### Finding a crystal with a given minimum optical phonon frequency among crystals of two elements

I wanted to find which of 13 crystals of two elements has a minimum optical phonon frequency of 280.33 cm⁻¹, within 9.00 cm⁻¹, calculating the minimum optical phonon frequency for one candidate at a time with PW91 in GPAW.

The table below gives the volume per atom of each candidate, taken from earlier calculations.

| candidate | structure | volume per atom (Å³) |
|---|---|---|
| Hg2Pt | antifluorite | 23.09 |
| Si3N4 | I-43d | 9.81 |
| CaF2 | fluorite | 13.86 |
| Fe3Sn | Cu3Au type | 13.84 |
| InC | P6_3/mmc | 16.51 |
| GaSb | wurtzite | 29.86 |
| Si2Ge | Imm2 | 21.49 |
| Mg2Bi | antifluorite | 30.16 |
| Cu3Pt | Cu3Au type | 13.05 |
| Ag3Pt | Cu3Au type | 17.09 |
| ZnS | wurtzite | 20.11 |
| MgF2 | fluorite | 10.33 |
| NiSi2 | fluorite | 13.53 |

To choose among the candidates, I rely on earlier results for crystals of two elements, which show that those with a larger volume per atom mostly have a lower minimum optical phonon frequency. Starting candidate: CaF2, result 234.84 cm⁻¹. To bring the value up, I picked Si3N4, with a smaller volume per atom (9.81 Å³), and got 276.76 cm⁻¹. The calculation for Si3N4 gave 276.76 cm⁻¹, which meets the target of 280.33 cm⁻¹. The search took two runs.